The question addressed here is the pressure needed for the band gap of BeTe (zinc blende) to reach 1.556 eV within 0.010 eV. It is answered by PBEsol calculations run in Quantum ESPRESSO 7.5. Calculations are available only at 0, 2, 4 and 6 GPa.

The first run, at 0 GPa, gives 1.787 eV.

A value that is too high at the extreme setting of the range leaves only one direction open. The search continued with 4 GPa and obtained 1.631 eV.

A straight line through the previous two results crosses the target at about 5.9 GPa. Taking the nearest available setting, 6 GPa, yields 1.561 eV.

The value falls within the tolerance, which ends the search after three runs.